We want the share of Al replaced by Ga at which the lattice parameter a of AlInO3 (R3c) reaches 5.224 Å, within 0.006 Å. MACE-MPA-0 calculations in MACE 0.3.16 answer this. We can run the calculation only at 0, 25, 50, 75 and 100 %.

The search starts at 100 %, with a result of 5.312 Å. The first run used a setting at one end of the range and gave a value that is too high. Only settings on one side remain. The next run therefore uses 75 %, which gives 5.281 Å. The last two runs give a linear estimate of about 29 %. We choose 25 %, the closest setting, and find 5.221 Å. Target met: 25 % yields 5.221 Å. This takes three runs.